At which biaxial strain in the (010) plane does the volume per atom of Zn4TeSe2S (Pm) reach 22.90 Å³, within 0.05 Å³? This is answered with PET-MAD-S 1.6 calculations in UPET. The accessible settings are limited to -1.5, -0.75, 0, +0.75 and +1.5 %, and no intermediate values can be run.

The search starts at +1.5 %, which gives 23.79 Å³.

Physically, stretching a crystal usually gives it more volume. The value so far being too high, the next run uses +0.75 % and produces 23.56 Å³.

The last two runs, joined by a straight line, put the target near −1.40 %. −1.5 % is the closest available setting and gives 22.88 Å³.

The search is complete, since this value is within the tolerance.